We need the biaxial strain in the (0001) plane that brings the density of MgCd3Cu2O6 (P3m1) to 6.032 g/cm³, within 0.006 g/cm³. Runs are made with PBEsol in SIESTA. The run grid is fixed at -0.8, 0, +0.8 and +1.6 %. Points between these settings cannot be run.

At +0.8 %, the first calculation gives 5.949 g/cm³. The last result was too low. The next step follows because stretching a crystal usually lowers its density. It is 0 %, which gives 5.988 g/cm³. A straight line through the last two runs reaches the target at about −0.90 %. The nearest available setting is −0.8 %. It gives 6.032 g/cm³. This falls within the tolerance, and the search is done.

For reference, each run is listed below in sequence.

| strain (%) | density (g/cm³) |
|---|---|
| 0.8 | 5.949 |
| 0 | 5.988 |
| −0.8 | 6.032 |